The question is which of 11 crystals of three elements has an effective electron mass equal to 0.554 mₑ to within 0.020 mₑ. Candidates are calculated one after another with revPBE, using Quantum ESPRESSO 7.5. The crystal structures were relaxed beforehand with PBEsol. Table: band gap of each candidate, taken from earlier calculations.

```
candidate  structure  band gap (eV)
HfGeO4         P-4m2            1.2
BeHgS2          P3m1            0.9
MgSnO3           R-3            2.9
YGa5N6            Cm            1.7
MgHgS2          P3m1            0.9
Ga5InN6           Cm            1.4
ZnHgS2          P3m1            0.6
Zn2PI            R3m            1.0
KLuF4           R-3m            7.5
CaSO4           Cmcm            6.5
LiPN2          I-42d            3.9
```

In earlier results for crystals of three elements, crystals with a larger band gap mostly also had a larger effective electron mass, and this is used to direct the search.

1. For LiPN2, the first crystal calculated, the effective electron mass comes out as 0.461 mₑ.
2. The value is too low. CaSO4, with its larger band gap of 6.5 eV, is calculated next and yields 0.549 mₑ.

The value lies within the tolerance around the target of 0.554 mₑ, so this crystal is the one sought.